# Share of F replaced by Cl as a handle on the density of CsPbF3 (Amm2)

At which share of F replaced by Cl does the density of CsPbF3 (Amm2) come to 5.72 g/cm³, within 0.08 g/cm³? Calculations with PBE in GPAW 26.7.0 answer this. For this exercise, the available settings are limited to 0, 66.7, 83.3 and 100 %.

We start at 66.7 % and obtain 4.40 g/cm³. This is too low, and a single run does not show which way to go, so a second run is made at 83.3 %. It gives 4.25 g/cm³. Wrong direction. On the other side, at 0 %, the result is 5.69 g/cm³. The target of 5.72 g/cm³ is now met within the tolerance, and the search is complete.